**Finding a crystal with a set band gap among crystals of space group Pm that contain sulfur**

Which of these 11 crystals of space group Pm that contain sulfur has a band gap of 1.99 eV, within 0.09 eV? To answer that, the candidates were calculated one at a time with PBE in GPAW. Here is the formation energy of each candidate, taken from earlier calculations:

| candidate | formation energy (eV/atom) |
|---|---|
| ZnCu3Se3S | −0.25 |
| Nb2Mo2Se3S3 | −0.80 |
| Re3MoSb2S4 | −0.25 |
| Nb2AlCoS2 | −0.65 |
| Sn2Te2SeS | −0.17 |
| Cd4TeSe2S | −0.57 |
| Ba7SrZn4S12 | −1.68 |
| Ta3SbS10 | −0.51 |
| Pd2Te2SeS | −0.28 |
| MgZn2CdS4 | −0.91 |
| Mg5ZnSe5S | −1.17 |

Among crystals of space group Pm that contain sulfur, a higher formation energy has mostly gone with a smaller band gap in earlier results. I used that to guide the choice.

I started with ZnCu3Se3S, which gives 0.00 eV. Too low, so the next choice is a crystal whose formation energy is lower. That is Mg5ZnSe5S, at −1.17 eV/atom, and it comes out at 2.19 eV. From a linear estimate based on the last two results, a formation energy of about −1.09 eV/atom is needed. Among the remaining crystals MgZn2CdS4, at −0.91 eV/atom, is nearest to that. It gives 1.85 eV. So the search ends here with no hit. It is worth seeing how that conclusion is reached. The results and the guiding rule together say the wanted crystal should have a formation energy between −1.17 eV/atom and −0.91 eV/atom, and when I checked the candidates we had not run yet, none of them fell between those values. The closest result was MgZn2CdS4's, at 1.85 eV.